Target: a volume per atom of 18.24 Å³ for WMoSe2S2 (P-6m2), within 0.03 Å³. Setting varied: biaxial strain in the (0001) plane. Method: PBE+D3(BJ) in VASP 6.6.1. Values are available at -1, -0.5, 0, +0.5 and +1 %. Other settings have no entries.

Run 1 is at -0.5 %. The result is 18.38 Å³. The value so far is too high. Since stretching a crystal usually gives it more volume, the next run uses -1 %. It gives 18.23 Å³. This is close enough to 18.24 Å³. The search is complete. The runs can be interpolated. This puts exactly 18.24 Å³ at about -0.967 %.